**Setting the mean nearest-neighbour distance of Ga3InSe3S (P3m1) by adjusting the biaxial strain in the (0001) plane**

Which biaxial strain in the (0001) plane brings the mean nearest-neighbour distance of Ga3InSe3S (P3m1) to 2.511 Å, within 0.001 Å? rev-vdW-DF2 calculations in VASP give the answer. Calculations can be done at -1, 0, +1 and +2 % and at no other settings.

At 0 %, the first run gives 2.494 Å. The current result is too low. This points to +1 %, because stretching a crystal usually moves its atoms apart, and the run at +1 % gives 2.502 Å. A straight line through the last two runs reaches the target at about +2.1 %. The nearest available setting, +2 %, gives 2.511 Å. This is within tolerance of the target, so the search ends.